The pressure is sought at which TaSi5Ge6 (P-4m2) has a mean nearest-neighbour distance of 2.4256 Å within 0.0030 Å. Each run is a GFN1-xTB calculation in tblite 0.8.0. Runs can be performed at 0, 2, 4 and 6 GPa and at no other setting.

A first run at 0 GPa yields 2.4449 Å. The value so far is too high. Since pressure usually brings the atoms closer together, the next setting is 4 GPa, which gives 2.4081 Å. A straight line through the last two runs reaches the target at about 2.1 GPa. The nearest available setting, 2 GPa, gives 2.4253 Å. The result is within the tolerance, so the search stops here, after three runs.